# Searching crystals of space group C222 for a target estimated Vickers hardness

Target: an estimated Vickers hardness of 3.58 GPa ± 0.30 GPa, among 10 crystals of space group C222. Each estimated Vickers hardness is calculated individually with MACE-MPA-0 in MACE.

Previous calculations provide the mean nearest-neighbour distance of every candidate, as listed below.

| candidate | mean nearest-neighbour distance (Å) |
|---|---|
| Al3In3As4P2 | 2.49 |
| Ga4B2SbAsP4 | 2.24 |
| Al2B4P5N | 1.93 |
| Al2B4PN5 | 1.72 |
| Ga3In3As4P2 | 2.51 |
| Al3P2N | 2.10 |
| B6SbAsP4 | 2.01 |
| Al4Ga2SbAs4P | 2.46 |
| AlGa2In3As4P2 | 2.50 |
| In3As2P | 2.62 |

For crystals of space group C222, earlier results link a larger mean nearest-neighbour distance to a lower estimated Vickers hardness in most cases. This trend guides which candidate is tried next.

We start with Al2B4PN5. Its estimated Vickers hardness comes out as 17.86 GPa. Since the value is too high, we choose In3As2P, whose mean nearest-neighbour distance is larger at 2.62 Å. The result is 3.52 GPa. With this result, the sought crystal is found and the search is complete.